For ZrZnAgC2 (I-4m2), we want the biaxial strain in the (001) plane at which its density equals 5.19 g/cm³ within 0.01 g/cm³. Runs with r2SCAN in the unnamed code settle this. Only the settings -2.4, -1.6, -0.8 and 0 % were available for the calculations.

The first run, at 0 %, gives 5.07 g/cm³. The value so far is too low. Since stretching a crystal usually lowers its density, the next setting should lie on the side that corrects this, so we try -0.8 %, which gives 5.12 g/cm³. Going by a straight line through the last two runs, the target lies at about -1.92 %. So the next run is at -1.6 %, the nearest possible setting, which gives 5.17 g/cm³. Still short of the target after a step in the right direction, we move on to -2.4 % and get 5.23 g/cm³. Neither -2.4 % nor -1.6 % brings the result within the tolerance, although the target of 5.19 g/cm³ lies between the two, and no setting sits between them. The best we can do is -1.6 %, which gives 5.17 g/cm³. Drawing a straight line between the two results, the target would be reached at about -1.87 %.

For reference, every run from this section is collected in the following table, in the order it was carried out.

```json
[
  {"strain (%)": 0, "density (g/cm³)": 5.07},
  {"strain (%)": -0.8, "density (g/cm³)": 5.12},
  {"strain (%)": -1.6, "density (g/cm³)": 5.17},
  {"strain (%)": -2.4, "density (g/cm³)": 5.23}
]
```